## The strain along [0001] under uniaxial stress at which Sc2GaInO6 (P-3m1) reaches a target transverse strain

At which strain along [0001] under uniaxial stress does the transverse strain of Sc2GaInO6 (P-3m1) come to -0.14 %, within 0.03 %? Calculations with PBE in CP2K are used to answer this. Calculations are available only at the following settings: -1.5, -0.75, +0.75 and +1.5 %.

The first run, at +1.5 %, gives -0.25 %.

Because a crystal that is stretched in one direction usually shrinks across it, a value that is too low points the search towards +0.75 %, where the result is -0.13 %. The result agrees with the target of -0.14 % within the tolerance, so the search stops here.